At which biaxial strain in the (001) plane does the strain normal to the plane of GeSn (zinc blende) come to 1.1 %, within 0.1 %? We answer this with PBE calculations in GPAW. Calculations are only available at the following settings: -1.6, -0.8, +0.8 and +1.6 %.

Our first run is at +1.6 % and gives −1.4 %. The value so far is too low. Since a crystal that is stretched in a plane usually gets thinner across it, the next setting to try is −0.8 %, which gave 0.7 %. A straight line through the last two runs reaches the target at about −1.26 %. The nearest available setting is −1.6 %, which gives 1.4 %. No available setting meets the target. The neighbouring settings −1.6 % and −0.8 % bracket 1.1 %, yet both miss the tolerance. Of the two, −1.6 % comes closest at 1.4 %, and linear interpolation puts the target at about −1.26 %.

To keep things easy to follow, all runs are collected below in the order they were done.

| strain (%) | normal strain (%) |
|---|---|
| 1.6 | −1.4 |
| −0.8 | 0.7 |
| −1.6 | 1.4 |